## On the biaxial strain in the (001) plane required for a given density of Ag3As (Pmm2)

This problem asks for the biaxial strain in the (001) plane that brings the density of Ag3As (Pmm2) to 9.41 g/cm³, within 0.01 g/cm³. Each run is a PET-MAD-S 1.6 calculation in UPET. A run may be performed at each of the settings -2, -1, 0, +1 and +2 %, but at no other setting.

A first run is made at +2 %. It gives 9.21 g/cm³.

It is known that stretching a crystal usually lowers its density. As the value so far is too low, the next setting lies on the side this indicates, and the run at 0 % gives 9.34 g/cm³.

The straight line through the two most recent results meets the target at roughly -1.1 %. At -1 %, the nearest setting available, the result is 9.41 g/cm³.

The target is thus met within the tolerance, and the search concludes after three runs.

The runs described above are listed in the table below, in the order in which they were carried out.

| strain (%) | density (g/cm³) |
|---|---|
| 2 | 9.21 |
| 0 | 9.34 |
| -1 | 9.41 |